For Na2Si2Se5 (Cmcm), we want a minimum direct gap of 3.568 eV (within 0.008 eV) and ask which biaxial strain in the (100) plane gives it. Calculations with HSE06@PBE in GPAW were used to find out. For the crystal structures we relied on a previous relaxation done with PBEsol. The runs were limited to -2.25, -1.5, -0.75 and 0 %, so no other settings were available to us.

The run at 0 % comes out at 3.582 eV.

The value from the first run, at the extreme setting, was too high. With only one direction left to go, we moved on to -0.75 %. This run gave 3.544 eV. Neither -0.75 % nor 0 % gets within the tolerance of the target, even though 3.568 eV lies between their results and no setting lies between them. The best we have is 0 % at 3.582 eV. Interpolating linearly gives an estimate of about -0.28 %.